The goal is a mean nearest-neighbour distance of 2.201 Å for Y2O3 (R-3c), with a tolerance of 0.003 Å, and the setting we vary is the share of Y replaced by Lu. Each run is a PBEsol calculation in the unnamed code. We can only run the calculation at a fixed set of settings, namely 0, 25, 50, 75 and 100 %.

So first we try 75 %. That gives 2.178 Å. That's under the target, and a single run doesn't show the direction. So we try 25 %, and that gives 2.203 Å. So the result falls within the tolerance, and the search is finished after two runs. If we interpolate between the runs, exactly 2.201 Å would come at about 29.0 %.